Search among crystals that contain tantalum for a target Young's modulus

PET-MAD-S 1.6 calculations in UPET are run one candidate at a time to find which of 13 crystals that contain tantalum has a Young's modulus of 279.1 GPa, within 10.0 GPa.

The table below lists the volume per atom of each candidate, taken from earlier calculations.

| candidate | structure | volume per atom (Å³) |
|---|---|---|
| TaWMoC2 | R3m | 12.01 |
| HfTaIr6 | Fm-3m | 15.07 |
| TaAl6Cu | P4/mmm | 15.11 |
| TaMo3N4 | P2/m | 10.21 |
| HfTaSi2 | P2_1/m | 15.86 |
| TaNbC2 | Imm2 | 11.64 |
| Ta2SiSnC4 | P3m1 | 13.70 |
| Ta2SiGe | Pmmm | 16.25 |
| Zr4HfTa2N7 | C2/m | 11.65 |
| TiTaNbN3 | Pmm2 | 10.45 |
| TaAl5 | P6_322 | 15.91 |
| Ta2W3CN4 | I4/mmm | 10.71 |
| TiTaMoSi6 | P2 | 13.73 |

For crystals that contain tantalum, earlier results indicate that the Young's modulus is mostly lower where the volume per atom is larger, which informs the choice of candidate. For the first candidate, HfTaSi2, the result is 267.0 GPa. Since the result is too low, TaAl6Cu is chosen for its smaller volume per atom (15.11 Å³). It gives 139.7 GPa. Contrary to the rule of thumb, the value for TaAl6Cu is further from the target, so more than volume per atom matters. The search proceeds. Zr4HfTa2N7 follows, as its volume per atom of 11.65 Å³ is smaller and the last result was too low. The result is 284.6 GPa. With the target of 279.1 GPa met within the tolerance, this crystal is the one that was looked for.